Goal: a volume per atom of 13.560 Å³ for IrRu6 (P-3m1), within 0.020 Å³, by varying the biaxial strain in the (10-10) plane. All runs use PBEsol in VASP. The available settings are -0.8, 0, +0.8 and +1.6 %. Runs at other settings are not possible.

At 0 %, the first calculation gives 13.425 Å³.

With the value too low, the search moves toward +1.6 % because stretching a crystal usually gives it more volume. That run gives 13.717 Å³.

The last two runs give a linear estimate of about +0.74 %, so the next run is at +0.8 %, the nearest available setting. It gives 13.569 Å³.

This is within the tolerance, so the search ends.

The complete list of runs, in chronological order, is as follows.

```
strain (%),volume per atom (Å³)
0,13.425
1.6,13.717
0.8,13.569
```